Task: among 11 crystals of space group I4/mmm, find one with an elastic constant C12 of 30.9 GPa, within 6.0 GPa. The elastic constant C12 is calculated one candidate at a time with PET-OMAD-S in UPET.

Below, the volume per atom of each candidate, taken from earlier calculations.

```json
[
  {"candidate": "BaCu2Se2", "volume per atom (Å³)": 20.670},
  {"candidate": "Rb2HgO2", "volume per atom (Å³)": 23.944},
  {"candidate": "YSc2BN4", "volume per atom (Å³)": 11.268},
  {"candidate": "K2HgO2", "volume per atom (Å³)": 20.966},
  {"candidate": "Sc2GaN3", "volume per atom (Å³)": 10.660},
  {"candidate": "Sc2PC2", "volume per atom (Å³)": 12.323},
  {"candidate": "K2Na3Cl5", "volume per atom (Å³)": 25.739},
  {"candidate": "Na2HgO2", "volume per atom (Å³)": 15.442},
  {"candidate": "TlCu2S2", "volume per atom (Å³)": 18.286},
  {"candidate": "Nb8In", "volume per atom (Å³)": 18.014},
  {"candidate": "W2Mo", "volume per atom (Å³)": 15.577}
]
```

The choice rests on earlier results for crystals of space group I4/mmm. There, the elastic constant C12 is mostly lower where the volume per atom is larger.

A first run on W2Mo returns an elastic constant C12 of 207.4 GPa.

The last result is above the target, so the search moves to a larger volume per atom. K2Na3Cl5, with 25.739 Å³, gives 19.2 GPa.

The last two points suggest, on a straight line, a volume per atom of about 25.107 Å³. With 23.944 Å³, Rb2HgO2 is the closest remaining choice, giving 17.2 GPa.

The result for Rb2HgO2 moved away from the target, against the rule of thumb. Volume per atom is not all that counts. To bring the value up, the next candidate has a smaller volume per atom: K2HgO2 (20.966 Å³). It returns 19.1 GPa.

The last result is below the target, so the search moves to a smaller volume per atom. BaCu2Se2, with 20.670 Å³, gives 25.4 GPa.

That matches 30.9 GPa within the tolerance, so this is the crystal.